## Screening of crystals that contain arsenic for a chosen maximum zone-centre phonon frequency without LO shift

We seek, among 8 crystals that contain arsenic, a crystal whose maximum zone-centre phonon frequency without LO shift equals 341 cm⁻¹ to within 9 cm⁻¹. Each candidate is computed in turn with RPBE in GPAW.

Earlier calculations give the mean nearest-neighbour distance of each candidate, as listed below.

```
candidate          mean nearest-neighbour distance (Å)
YAs (rock salt)                                  2.935
Al2AsP (P-4m2)                                   2.436
Al2AsP (R3m)                                     2.428
RuAs2 (Pnnm)                                     2.479
SrAuAs (P6_3/mmc)                                2.907
Al3As2P (P3m1)                                   2.450
Al2SbAs (P-4m2)                                  2.579
Ga2AsP (R3m)                                     2.447
```

Earlier results for crystals that contain arsenic indicate that those with a larger mean nearest-neighbour distance mostly have a lower maximum zone-centre phonon frequency without LO shift, which is used to guide the search.

First in line is Al2AsP (R3m), with a maximum zone-centre phonon frequency without LO shift of 402 cm⁻¹. Since the value is too high, Al2SbAs is tried next, having a larger mean nearest-neighbour distance of 2.579 Å. It yields 344 cm⁻¹. The result matches the target of 341 cm⁻¹, so this crystal is the one sought.